The task is to find the biaxial strain in the (001) plane that gives Zn5TeS4 (I-4m2) a minimum direct gap of 1.153 eV within 0.020 eV. Each run is a PBE calculation in CP2K. These runs start from structures that had already been relaxed with LDA. Runs are restricted to the following settings: -4.5, -3, -1.5 and 0 %.

Starting at -4.5 %, the result is 1.102 eV.

The opening run was at the limit of the settings and gave too low a value. All other settings are therefore on the same side, and -1.5 % came next. It returned 1.262 eV.

The straight line through the two most recent points crosses the target at about -3.5 %. Running at -3 %, the nearest option, gives 1.189 eV.

Neither -4.5 % nor -3 % gets within the tolerance of the target value 1.153 eV, although the target lies between their results and no setting lies between them. -3 % is nearer, at 1.189 eV. Linear interpolation between the two gives about -3.6 %.